## Worked exercise: screening crystals that contain phosphorus for a given band gap

The exercise asked which of 12 crystals that contain phosphorus had a band gap of 2.142 eV, within 0.100 eV. The band gap was calculated with GLLB-SC in GPAW, one candidate at a time. Before these calculations, the crystal structures had been relaxed with PBE. We already had the mean atomic mass for all candidates, as shown in the table.

```
candidate     structure  mean atomic mass (u)
Ga2AsP            P-4m2                    61
ZnGeP2            I-42d                    50
AlBP2               R3m                    25
Li3P             P6/mmm                    13
Ga5SbP4            Imm2                    59
GaIn3P4           P-43m                    67
AlGa2InAs2P2         Pm                    62
BaNa2MgPNO8          P3                    27
Li2TaPO6           P4/m                    32
AlGaIn2P4          Pmm2                    56
MgSnP2            I-42d                    51
Sb2AsPO10            C2                    36
```

Among crystals that contain phosphorus, earlier results showed that the band gap was mostly smaller where the mean atomic mass was higher. The search followed this trend. A first run was made for MgSnP2, giving 2.409 eV. Since the last result was too high, a candidate with a higher mean atomic mass was taken. For AlGaIn2P4 (56 u), 2.182 eV was obtained. This crystal fell within the tolerance, so the search was complete after two runs.